### Tuning the surface energy of Au (hcp) through the thickness of a film with (10-10) faces

To find the thickness of a film with (10-10) faces that brings the surface energy of Au (hcp) to 0.717 J/m² within 0.006 J/m², a series of PBE calculations was run in CP2K 2026.2. Calculations are, however, available only at 5, 10.1, 15.1 and 20.2 Å, so the answer must be drawn from these settings alone.

The calculation at 5 Å returns 0.635 J/m².
At the extreme setting tried first, the value came out too low. This leaves only the settings on one side of it, and of these 10.1 Å is the next to be tried, yielding 0.720 J/m².
This agrees with the target of 0.717 J/m² to within the tolerance, and the search ends after two runs.